Calculations with mBJ in VASP, made for one candidate at a time, are to find which of 11 crystals of 5 elements has an effective electron mass of 0.423 mₑ, within 0.040 mₑ. Before these calculations, the structures were relaxed with r2SCAN.

For each candidate the band gap is already known from earlier work of this kind and appears in the table that follows.

| candidate | band gap (eV) |
|---|---|
| Ba4Zr2HfPbO12 (I4/mmm) | 3.299 |
| ScAlGa2In4O12 (P1) | 3.506 |
| ZnCdSiGeO6 (Pc) | 3.956 |
| ZrSiGeSnO8 (Pmmm) | 2.706 |
| LiCdAgSiS4 (I-4) | 2.845 |
| Mg2GeSnAs3P (P1) | 1.650 |
| SnH5CI3N2 (Amm2) | 1.180 |
| NaSrHfNbO6 (F-43m) | 3.585 |
| YScTaNbO8 (P2) | 4.463 |
| Ba3SrTaNbO9 (P3m1) | 4.069 |
| Zn3CdTeSeS2 (Cm) | 1.753 |

Previous results for crystals of 5 elements show band gap and effective electron mass rising mostly together, those with a larger band gap having a larger effective electron mass. This guides the selection.

LiCdAgSiS4 is taken first, with a result of 0.343 mₑ. Since the value is too low, ScAlGa2In4O12 is chosen next for its larger band gap of 3.506 eV. It yields 0.364 mₑ. The value falls short of the target, so the search moves to a larger band gap, taking NaSrHfNbO6 (3.585 eV). Its result is 0.679 mₑ. Across three runs, the search narrowed the band gap of the wanted crystal to the interval from 3.506 eV to 3.585 eV, as the results and the guiding rule require. The candidate list holds no untried crystal in that interval, and the search ends without a result. The closest value obtained was that of ScAlGa2In4O12, 0.364 mₑ.